Matching a set band gap among crystals that contain aluminium

Using PBEsol in VASP 6.6.1, candidates from 10 crystals that contain aluminium are calculated one after another until one has a band gap of 2.95 eV, within 0.10 eV. The mean nearest-neighbour distance of each candidate, known from earlier calculations:

| candidate | structure | mean nearest-neighbour distance (Å) |
|---|---|---|
| Al2GaIn3N6 | P31m | 1.9600 |
| LuAl3 | Cu3Au type | 2.9446 |
| Sc3Ta3AlGaN2 | Amm2 | 2.2886 |
| ScAl2GaN4 | Cm | 1.9216 |
| YMgAl | P-62m | 2.9126 |
| V3Al3P8 | P-6 | 2.3077 |
| Al3InO6 | Pc | 1.9029 |
| ScAl2 | cubic Laves | 2.8154 |
| LaAl2SbO6 | R32 | 1.9936 |
| ScAlGaInAs4 | Pm | 2.5060 |

Guide for crystals that contain aluminium, from earlier results: a larger mean nearest-neighbour distance mostly comes with a smaller band gap.

ScAlGaInAs4 is run first and yields 0.58 eV. Below the target. A smaller mean nearest-neighbour distance is tried with Al3InO6 (1.9029 Å), which gives 3.48 eV. On a straight line through the last two points, the target lies near a mean nearest-neighbour distance of 2.0131 Å. LaAl2SbO6 (1.9936 Å) is nearest and yields 1.74 eV. The last two results, on a straight line, call for a mean nearest-neighbour distance near 1.9305 Å. ScAl2GaN4 comes closest with 1.9216 Å and gives 3.01 eV. That matches the target of 2.95 eV, so this is the crystal sought. The search ends after four runs.